**Locating the biaxial strain in the (0001) plane that yields a desired density for In2Se3 (R-3m)**

We determine the biaxial strain in the (0001) plane at which In2Se3 (R-3m) attains a density of 6.260 g/cm³ to within 0.010 g/cm³, using PBE+D3(BJ) in GPAW 26.7.0. Calculations are available only at -1.5, 0, +1.5 and +3 %.

A first calculation at -1.5 % returns 6.350 g/cm³. The value obtained so far is too high. It is known that stretching a crystal usually lowers its density, so the search moves to 0 % and obtains 6.255 g/cm³.

The result is close enough to the target of 6.260 g/cm³, so no further runs are needed. By interpolation, the setting for exactly 6.260 g/cm³ is about -0.08 %.